**Finding the biaxial strain in the (10-10) plane that gives Al3SbAs2 (P3m1) its target band gap**

Task for Al3SbAs2 (P3m1): tune the biaxial strain in the (10-10) plane until the band gap hits 1.088 eV, within 0.008 eV. All runs use r2SCAN in the unnamed plane-wave code. We can run the calculations only at 0, +0.5, +1 and +1.5 %.

At +0.5 % the calculation returns 1.027 eV. The result lies below the target. To find out which way to go, we run at +1.5 % and get 0.923 eV. Drawing a straight line through the last two points puts the target near -0.09 %. At 0 %, the nearest option, we obtain 1.083 eV. This meets the target of 1.088 eV, so no further runs are needed.